This search determines which of 11 crystals of space group Cmmm that contain chlorine reaches a mean nearest-neighbour distance of 3.00 Å within 0.03 Å. The mean nearest-neighbour distance is obtained with PBEsol in Quantum ESPRESSO, for one candidate per run. The mean atomic mass of each candidate is already known and is listed below.

| candidate | mean atomic mass (u) |
|---|---|
| InTl2Cl3 | 105 |
| TlBiCl4 | 93 |
| Ba2Cl2O | 72 |
| FeCuCl4 | 44 |
| Sr2Cl2O | 52 |
| Cs2Pb2BrCl5 | 94 |
| GaCuCl4 | 46 |
| Li2CoCl4 | 31 |
| KAl2TlCl8 | 48 |
| MnZnCl2F2 | 38 |
| Ca2Cl2O | 33 |

Among crystals of space group Cmmm that contain chlorine, a higher mean atomic mass has mostly gone with a larger mean nearest-neighbour distance in earlier results. The next candidate is chosen on this basis.

Run 1, Li2CoCl4: 2.43 Å.

Since the value falls short of the target, the search moves to a higher mean atomic mass. TlBiCl4, at 93 u, gives 2.76 Å.

The value is too low. InTl2Cl3, with its higher mean atomic mass of 105 u, is calculated next and yields 3.24 Å.

Linear estimate: target at mean atomic mass ≈ 99 u. Nearest remaining candidate: Cs2Pb2BrCl5, mean atomic mass 94 u. Result: 2.99 Å.

The value lies within the tolerance around the target of 3.00 Å, so this crystal is the one sought.